For 15 crystals that contain hafnium, r2SCAN calculations in VASP determine the density one crystal at a time until one matches 10.073 g/cm³ within 0.200 g/cm³. We already know the mean atomic mass of every candidate, as the following table shows.

| candidate | structure | mean atomic mass (u) |
|---|---|---|
| MgHfAl2O6 | P4/mmm | 35.3 |
| ZrHfRuN3 | P3m1 | 68.8 |
| Hf4Al3 | P6/mmm | 113.6 |
| Ba2HfTiO6 | Amm2 | 59.7 |
| Hf2VC3 | P-3m1 | 74.0 |
| CaHf2PbO6 | P4/mmm | 70.0 |
| ZrHfTi2O8 | Cmmm | 41.1 |
| Ca2ZrHfO6 | P4/mmm | 44.6 |
| Zr7HfS4 | Cm | 78.8 |
| HfWC2 | P4/mmm | 96.6 |
| ZrHfCd2O6 | Fm-3m | 59.1 |
| KHf2BiO6 | Pmm2 | 70.1 |
| KScHf2O6 | I-42m | 53.7 |
| HfNb3N4 | I4/mmm | 64.2 |
| Zr6HfRuN8 | P2/m | 58.7 |

In earlier results, crystals that contain hafnium whose mean atomic mass is higher mostly show a density that is higher. The choice of candidates relies on this. KScHf2O6 comes first and gives a density of 7.114 g/cm³. Too low, so we choose Zr7HfS4, whose mean atomic mass is higher at 78.8 u. Its result is 6.453 g/cm³. Contrary to the rule of thumb, Zr7HfS4 moves the result away from the target, so the mean atomic mass does not tell the whole story. To raise the value, the next candidate is Hf4Al3, with a higher mean atomic mass of 113.6 u. It gives 9.946 g/cm³. This crystal meets the target, and the search ends.